## Searching crystals of four elements for a given maximum zone-centre phonon frequency without LO shift

Using PBEsol calculations in the unnamed plane-wave code, one crystal at a time, we look among 12 crystals of four elements for a maximum zone-centre phonon frequency without LO shift of 822.20 cm⁻¹, within 20.00 cm⁻¹.

The bulk modulus of every candidate is already known from earlier calculations, and the values are collected in the following table.

```
candidate            bulk modulus (GPa)
Mg2SiSnO6 (R3)                    165.7
NiAuPdSn (P3m1)                   124.3
SiGe2SnO8 (Cmm2)                  232.5
Ta2VCN2 (P3m1)                    331.9
ZnCdHgTe3 (Imm2)                   44.2
ZnAlSbTe (R3m)                     51.2
Y2ScAlN4 (R3m)                    192.1
Ba2CuO2F (R-3m)                    49.9
NaZn2AlTe4 (I-42m)                 38.8
Zr4PdPt3Ge4 (P-43m)               154.6
MgTiCo6C2 (P4/mmm)                240.3
LiCuIBr (P3m1)                     28.7
```

For crystals of four elements, earlier results indicate that bulk modulus and maximum zone-centre phonon frequency without LO shift mostly rise together: those with a higher bulk modulus tend to have a higher maximum zone-centre phonon frequency without LO shift. We let this steer the search.

1. We start with Mg2SiSnO6, for which the calculation gives 690.60 cm⁻¹.
2. We are below the target and therefore move to a higher bulk modulus. For SiGe2SnO8, at 232.5 GPa, we find 832.78 cm⁻¹.

The result meets the condition, so this is the crystal sought, found after two runs.